A crystal with a chosen band gap among crystals that contain iodine

Task: among 11 crystals that contain iodine, find one with a band gap of 3.66 eV, within 0.20 eV. Method: r2SCAN+D4. Program: VASP 6.6.1. One candidate per run. These calculations start from structures relaxed with another method, PBEsol. The candidates, with their known mean atomic mass:

```
candidate  structure  mean atomic mass (u)
La6In8ICl       I4/m                 119.6
Ba4I3ClF4       I4mm                  86.8
Cs2IBrO6          Cm                  56.9
Li6HS2I           C2                  23.4
RbI        CsCl type                 106.2
La2I2NCl       P-4m2                  96.8
CsAuI3        I4/mmm                 142.1
BaIF          P4/nmm                  94.4
Ba2IClF2        P4mm                  79.2
La3In4I       I4/mcm                 125.4
Cs2TeI6        Fm-3m                 128.3
```

For crystals that contain iodine, earlier results link mean atomic mass and band gap. A higher mean atomic mass mostly comes with a smaller band gap. The choice below follows this. Run 1 is for La2I2NCl. It gives 1.39 eV. Too low. So the next candidate has a lower mean atomic mass. This is Cs2IBrO6, at 56.9 u. Result: 3.47 eV. This is the crystal we were looking for. No further candidate is needed.